We look for the pressure that gives Cu5Au5Sn2 (P2) a density of 13.68 g/cm³, to within 0.05 g/cm³, using SevenNet-l3i5 in SevenNet. The setup allows runs at 0, 2.5, 5, 7.5 and 10 GPa and at no other settings.

Starting point 0 GPa. Result: 12.92 g/cm³. The current value is too low. Because pressure raises the density, the search continues with 5 GPa and gets 13.47 g/cm³. Drawing a straight line through the last two points puts the target near 6.9 GPa. At 7.5 GPa, the nearest option, we obtain 13.70 g/cm³. That is within the tolerance. The search takes three runs in total.

Here are the runs from this entry, in the order they ran.

| pressure (GPa) | density (g/cm³) |
|---|---|
| 0 | 12.92 |
| 5 | 13.47 |
| 7.5 | 13.70 |